Finding the thickness of a film with (001) faces that gives MoGe2 (Pnma) a chosen work function

For MoGe2 (Pnma), the task is to find the thickness of a film with (001) faces at which the work function equals 4.08 eV to within 0.01 eV. The runs below are LDA calculations done in SIESTA 5.4.2. The crystal structures were relaxed beforehand with PBEsol, a different method from the one used for these calculations. Calculations are available at 4.3, 8.5, 12.8 and 17.1 Å and at no other settings.

The first run, at 17.1 Å, gives 3.96 eV. The first run was made at an extreme setting, and the result was below the target. This leaves settings on one side only. We therefore try 12.8 Å next and obtain 3.97 eV. That step was in the right direction, but short of the target. A run further on, at 8.5 Å, gives 3.99 eV. The value moved toward the target, though not far enough. So we continue to 4.3 Å, which gives 4.08 eV. Since this is close enough to 4.08 eV, the search is complete.